# Search over biaxial strain in the (001) plane for a target in-plane stress in In5Ni2AuPd2 (Pm)

We search for the biaxial strain in the (001) plane at which the in-plane stress of In5Ni2AuPd2 (Pm) reaches 1.954 GPa within 0.200 GPa, using PET-MAD-S 1.6 calculations in UPET. The available settings are limited to -2, -1, +1 and +2 %.

A first run at -1 % gives a value of -1.493 GPa. The current value is too low. Since more stretching needs more tensile stress, the next run uses +1 % and gives 1.350 GPa. Since the previous step falls short, we proceed in the same direction to +2 %, which yields 2.571 GPa. No setting meets the tolerance. The target of 1.954 GPa lies between the results for +1 % and +2 %, which are neighbouring settings, but neither result falls within the tolerance. The closer of the two is +1 %, with 1.350 GPa. A linear interpolation between the two results reaches the target at about +1.5 %.